Which value of the pressure brings GeSnO3 (Amm2) to the wanted maximum zone-centre phonon frequency without LO shift

To see where the maximum zone-centre phonon frequency without LO shift of GeSnO3 (Amm2) comes to 715.5 cm⁻¹ within 4.0 cm⁻¹, I varied the pressure and calculated each case with PET-OMat-S in UPET. The settings available to me are 0, 2.5, 5 and 7.5 GPa, and nothing in between.

The first calculation was at 7.5 GPa. It came out at 736.6 cm⁻¹. The value from my first run was too high, and that run had used the last setting available in that direction. That left one side only, so I tried 5 GPa and got 713.6 cm⁻¹. This is close enough to 715.5 cm⁻¹, and the search ended with that run. From an interpolation between the runs, I'd put the point of exactly 715.5 cm⁻¹ at roughly 5.21 GPa.